# Candidates for a target band gap among crystals of space group P4mm

Question: which of 10 crystals of space group P4mm has a band gap of 3.31 eV, within 0.20 eV? The band gap is calculated with HSE06 in VASP, one candidate at a time. The crystal structures were relaxed beforehand with r2SCAN. The following table gives the mean atomic mass, known beforehand, for every candidate.

| candidate | mean atomic mass (u) |
|---|---|
| PbTiO3 | 60.61 |
| Hg3Pb3Se4S2 | 133.61 |
| MgTiO3 | 24.03 |
| Mg3Pb3Se4S2 | 89.54 |
| Sr2Au2SeSF2 | 89.78 |
| MgZrO3 | 32.71 |
| Nb2CrMoN2 | 60.30 |
| MgHfO3 | 50.16 |
| Ba2HfTiO6 | 59.70 |
| PbZrO3 | 69.28 |

For crystals of space group P4mm, earlier results indicate that the band gap is mostly smaller when the mean atomic mass is higher. This is used to select candidates.

MgZrO3 is taken first. Result: 3.74 eV.

Since the result exceeds the target, the search turns to MgHfO3, whose mean atomic mass is higher, at 50.16 u. Its result is 3.57 eV.

A straight line through the previous two results gives a mean atomic mass of about 76.85 u for the target. Next is PbZrO3 (69.28 u), the nearest remaining, with 3.21 eV.

This crystal satisfies the tolerance for the target value 3.31 eV, which ends the search after three runs.